The question for Al5InSb6 (P31m) is at which biaxial strain in the (0001) plane its maximum zone-centre phonon frequency without LO shift reaches 319 cm⁻¹, within 1 cm⁻¹. I am answering it with LDA calculations in VASP 6.6.1. My runs are restricted to -2, -1, 0, +1 and +2 %.

My first calculation was at -1 %. The result is 324 cm⁻¹.

That is too high, but from one run I cannot yet say which way the setting should change. A second run at +1 % gives 315 cm⁻¹.

Drawing a straight line through the last two results, I estimate the target at roughly +0.1 %. I ran the closest available setting, 0 %, and got 319 cm⁻¹.

With that, the target of 319 cm⁻¹ is met within the tolerance, after three runs in total.

The table below lists all the runs I have described so far, in the order I made them.

```
strain (%)  max. phonon at Γ, no LO shift (cm⁻¹)
-1                                           324
1                                            315
0                                            319
```